**Which of the crystals that contain gallium has the minimum direct gap we want**

Here is how I searched the 9 crystals that contain gallium for one with a minimum direct gap of 4.116 eV, to within 0.100 eV. Each minimum direct gap was calculated separately with HSE06+D3(BJ)-ATM in the unnamed plane-wave code. I should add that the structures used here had already been relaxed with r2SCAN.

The mean atomic mass was known beforehand for all candidates, and I have listed it in the table below.

| candidate | structure | mean atomic mass (u) |
|---|---|---|
| Ga3AlAs4 | P-43m | 66.98 |
| AlGaIn2AsP3 | Cm | 61.77 |
| GaInS3 | R32 | 56.14 |
| NaMgGaO3 | C2/c | 27.50 |
| GaInO3 | R32 | 46.51 |
| AlGaIn2Sb3As | Cm | 95.82 |
| GaAl3N4 | Pm | 25.84 |
| GaInO3 | C2/m | 46.51 |
| GaIn4P5 | R3m | 68.39 |

The choice was guided by earlier results for crystals that contain gallium, where those with a higher mean atomic mass mostly have a smaller minimum direct gap. The first candidate was AlGaIn2Sb3As, with a minimum direct gap of 0.673 eV. The value fell short, so I went on to GaInO3 (C2/m), whose mean atomic mass of 46.51 u is lower. It came out at 3.170 eV. The last two results, joined by a straight line, point to a mean atomic mass of about 27.83 u. Among the remaining crystals NaMgGaO3 is closest, with 27.50 u, and it gave 4.109 eV. That matches 4.116 eV, so this crystal is the one the search was after.